# Maximum lasting d-shell moment as a selection criterion for crystals that contain molybdenum

The task is to find, among 14 crystals that contain molybdenum, one with a maximum lasting d-shell moment of 0.04 μB ± 0.01 μB. The candidates are calculated one after another with PBEsol+DMFT in w2dynamics. The structures used here come from an earlier relaxation with r2SCAN. DMFT describes the paramagnet at 600 K. The table below gives the maximum instantaneous d-shell moment of every candidate, taken from earlier calculations.

\begin{tabular}{lrr}
\hline
candidate & structure & max. instantaneous moment of a d shell (μB) \\
\hline
V3Mo & Cmcm & 1.9 \\
Mo2Si & P-31m & 1.8 \\
Nb3Mo & Cmcm & 1.8 \\
Mo3N & P6\_322 & 1.8 \\
WMoN & Imma & 1.7 \\
Nb2CrMoN2 & P4mm & 1.9 \\
MoP2 & Pa-3 & 2.6 \\
Mo2AsC & Pmm2 & 1.8 \\
W3Mo & Cmcm & 1.7 \\
NbMoB4 & P6/mmm & 1.7 \\
HfNb2MoC4 & C2/m & 1.7 \\
Nb3Al2Mo3 & R32 & 1.8 \\
Mo2O3 & R-3c & 1.6 \\
Ta3Mo & Cmcm & 1.7 \\
\hline
\end{tabular}

Among crystals that contain molybdenum, earlier results show a common trend: the larger the maximum instantaneous d-shell moment, the larger the maximum lasting d-shell moment, in most cases. This trend directs the search.

The first candidate is V3Mo. Its maximum lasting d-shell moment comes out as 0.37 μB.

This is too high, so a crystal with a smaller maximum instantaneous d-shell moment is taken next: W3Mo, with 1.7 μB. It gives 0.04 μB.

Since this value is within the tolerance of the target, the crystal is the one sought, found after two runs.